## A crystal with the wanted effective electron mass among crystals that contain hafnium

We looked for a crystal with an effective electron mass of 0.35 mₑ, give or take 0.03 mₑ, among 10 crystals that contain hafnium. Candidates were calculated one by one with LDA+U in SIESTA. Earlier calculations give the band gap of each candidate, listed below.

| candidate | band gap (eV) |
|---|---|
| HfMn2SnO6 (R3) | 2.1 |
| CaHfPb2O6 (P4mm) | 1.0 |
| Hf2TiPb3O9 (Pm) | 2.4 |
| HfTiPb2O6 (I4/m) | 2.3 |
| HfGeO4 (Cmmm) | 1.4 |
| Ba3ZrHf2O9 (Cmmm) | 3.3 |
| HfTiSn2O8 (P-1) | 2.2 |
| ZrHfTiGeO8 (P2) | 3.3 |
| HfTi2Pb3O9 (P4mm) | 1.9 |
| HfGeSn2O8 (Cmm2) | 1.6 |

The choice is guided by earlier results for crystals that contain hafnium, where the effective electron mass is mostly larger when the band gap is larger.

First up is Hf2TiPb3O9. Its effective electron mass comes out at 1.52 mₑ. Since that is too high, we pick CaHfPb2O6, whose band gap is smaller at 1.0 eV. Its result is 0.30 mₑ. The result is below the target, so the next candidate should have a larger band gap. HfGeO4, with 1.4 eV, comes out at 0.33 mₑ. So this is the crystal we were looking for.